Pressure and the volume per atom of Zr2Al2O7 (C2/m)

Calculations with r2SCAN in VASP show at which pressure the volume per atom of Zr2Al2O7 (C2/m) comes to 12.0 Å³, within 0.1 Å³. The available settings are 0, 4, 8 and 12 GPa. No others can be used.

We start at 12 GPa. The result is 11.4 Å³. A value that is too low calls for a change of setting. Since pressure lowers the volume per atom, the change went toward 8 GPa. This gave 11.6 Å³. Drawing a straight line through the last two results gives about 0.0 GPa. The run at 0 GPa, the nearest setting, yields 12.5 Å³. A straight line through the last two runs reaches the target at about 4.4 GPa. The nearest available setting is 4 GPa. It gives 12.0 Å³. The value falls within the tolerance. The search took four runs in all.